Here we search among 12 crystals that contain bismuth for one with a formation energy of −0.7300 eV/atom, within 0.0300 eV/atom. Each candidate is calculated in turn with r2SCAN+rVV10 in the unnamed plane-wave code. The table below lists the known mean atomic mass of each candidate.

```
candidate          mean atomic mass (u)
Y2Bi2SbCl (P3m1)                  125.5
LaScFeBiO6 (R3)                    54.5
GeBi4Te7 (P-3m1)                  150.1
Sc2Bi2AsCl (P3m1)                 103.0
Y2Bi2AsCl (P3m1)                  117.7
PbBiAsI2 (P-6m2)                  149.0
Ge2BiSbS5 (R3m)                    70.7
Bi3Se4 (R-3m)                     134.7
Y2Bi2PCl (P3m1)                   110.4
Y2Bi2NCl (P3m1)                   107.5
Ga3GeBiTe7 (P3m1)                 115.3
Bi5Sb3 (R3m)                      176.3
```

Previous results for crystals that contain bismuth point to a simple trend, in which those with a higher mean atomic mass mostly also have a higher formation energy. The choice of candidates follows this trend.

The first candidate is Bi5Sb3, and its formation energy comes out as −0.0024 eV/atom. That is too high, so next comes a crystal with a lower mean atomic mass: PbBiAsI2, whose mean atomic mass is 149.0 u. It gives −0.2372 eV/atom. A straight line through the last two results puts the target at a mean atomic mass of about 91.7 u. Of the candidates left, Sc2Bi2AsCl comes nearest (103.0 u), and it gives −0.7313 eV/atom. This is the crystal we were looking for, and the search ends here.